This section looks for the strain along [100] under uniaxial stress at which the mean nearest-neighbour distance of Si2GeSn2 (Imm2) is 2.467 Å, within 0.001 Å. All runs use LDA in CP2K. Calculations can be carried out only at the following settings: -1.2, 0, +1.2 and +2.4 %.

At 0 %, the first run gives 2.474 Å. It is known that stretching a crystal usually moves its atoms apart. With the current value too high, the search moves to -1.2 %, and the run returns 2.466 Å.

Here the result falls within the tolerance, which concludes the search. Between the runs, interpolation puts the point of exactly 2.467 Å at about -1.05 %.